To identify a crystal with a minimum direct gap of 6.008 eV (tolerance 0.200 eV) among 14 crystals that contain silicon, r2SCAN calculations were run in VASP for one candidate at a time. These calculations were performed on structures previously relaxed with PBE.

For all candidates, the mean atomic mass had been determined previously. The values are listed below.

```
candidate,mean atomic mass (u)
SiGe (R-3m),50
LuAlSi2O7 (C2/m),34
SiSnC2 (R3m),43
Si8GeSn (R3m),42
SiGe (P6_3mc),50
SiO2 (Fd-3m),20
Si3SnO8 (P3m1),28
SiPbO4 (P2_1),50
YAlSi2O7 (C2),26
SnSiO4 (Pmmm),35
Si7Ge (P-43m),34
Si3GeO8 (C2/m),24
Si3SnO8 (C2),28
ZrSiO4 (P-6m2),31
```

For crystals that contain silicon, previous results indicated that a higher mean atomic mass was mostly accompanied by a smaller minimum direct gap. This trend was used to choose the next candidate.

1. The search began with LuAlSi2O7, which gave 5.529 eV.
2. The next candidate, ZrSiO4, was chosen for its lower mean atomic mass of 31 u, because the previous value was too low. It gave 5.423 eV.
3. Contrary to the expected trend, ZrSiO4 gave a value further from the target, which showed that the mean atomic mass was not the sole factor. The search was continued. As the last result was too low, the search moved to a lower mean atomic mass and took Si3SnO8 (P3m1) (28 u), giving 3.673 eV.
4. The rule of thumb failed for Si3SnO8 (P3m1), whose result lay further from the target. The mean atomic mass alone was therefore not decisive, and the search went on. As the last result was too low, the search moved to a lower mean atomic mass and took SiO2 (20 u), giving 5.984 eV.

This crystal was therefore the one sought, and the search ended.